For Sr2SiCN4 (C2/m), the biaxial strain in the (001) plane giving a static permittivity of 8.1 (within 0.1) is determined by a series of PBEsol runs in VASP. No settings other than -2.4, -1.6, -0.8 and 0 % were considered in the runs.

A first run at -0.8 % gives 8.6. The value exceeds the target, but the direction of change cannot be told from a single run. A further run at -2.4 % gives 8.1. The target is thus met within the tolerance after two runs.